## Finding a target work function for Cu (fcc) by varying the thickness of a film with (111) faces

Using PBEsol in VASP, we calculate the work function of Cu (fcc) at several settings of the thickness of a film with (111) faces, looking for the one that gives 4.971 eV within 0.002 eV. Runs are available at 6.2, 8.2, 10.3 and 12.3 Å and at no other settings.

To begin, we try 8.2 Å. The result is 4.894 eV. This falls short of the target. To find out which way to move, we make a second run at 12.3 Å, which gives 4.970 eV. This is within the tolerance of the target, so the search ends here after two runs.